**Finding the biaxial strain in the (0001) plane that gives SiGe3Sn2 (P3m1) a chosen mean nearest-neighbour distance**

The question here is at which biaxial strain in the (0001) plane the mean nearest-neighbour distance of SiGe3Sn2 (P3m1) reaches 2.543 Å, to within 0.002 Å. We answer it with PET-MAD-S 1.6 calculations in UPET 0.3.1. The set of possible runs is fixed: -1, 0, +1 and +2 %.

The search begins with a run at 0 %, giving 2.522 Å.

The current value is too low. It is known that stretching a crystal usually moves its atoms apart, so +2 % is the sensible next step. The run at +2 % gives 2.544 Å. That is close enough to the target of 2.543 Å, and the search stops after two runs.